Let's find the biaxial strain in the (010) plane at which the volume per atom of Zr3Ti4NbSi8 (Pmm2) hits 16.672 Å³, within 0.020 Å³. We use UPET 0.3.1 with PET-MAD-S 1.6 for each run. The list of possible settings is short: 0, +0.8, +1.6 and +2.4 %. Nothing outside that list can be run.

First we try 0 %. The result is 16.229 Å³. The result is too low. It helps to recall that stretching a crystal usually gives it more volume. Following that, we try +1.6 %, which gives 16.523 Å³. From the last two runs, a linear estimate says about +2.41 %. We go to +2.4 %, as close as we can get, and the result is 16.665 Å³. That is within the tolerance of the target, so the search ends here.